### Which of the crystals of space group R3m has the wanted minimum optical phonon frequency?

This search covers 16 crystals of space group R3m. The target is a minimum optical phonon frequency of 63.8 cm⁻¹, within 4.0 cm⁻¹. We run PBEsol in the unnamed plane-wave code for one candidate at a time. Earlier calculations provide one more number per candidate, the volume per atom. See the table.

```
candidate   volume per atom (Å³)
Zn5Cd2Te7                   29.6
Al2CS                       15.3
Ga2In5N7                    14.3
ZnSnSbAs                    27.7
GaAgSn                      20.6
Ba2ClF3                     23.5
TaVMoC2                     11.2
Mg2Zn5Te6S                  28.0
ScZnInO4                    12.5
Ga3PO7                      11.1
ZnHgSeS                     23.8
In5Sb4As                    33.3
HfTaVC2                     12.2
Al4GaAs5                    22.8
Al3Cu3Ag                    14.1
GeSnSeS                     22.8
```

Among crystals of space group R3m, the minimum optical phonon frequency is mostly lower where the volume per atom is larger. This is known from earlier results. We choose candidates with it in mind.

For Ga2In5N7, the first candidate, the minimum optical phonon frequency is 40.9 cm⁻¹.

The result is too low. Next comes a crystal with a smaller volume per atom. We take Ga3PO7 (11.1 Å³) and get 63.8 cm⁻¹.

This value is close enough to 63.8 cm⁻¹. We have found our crystal.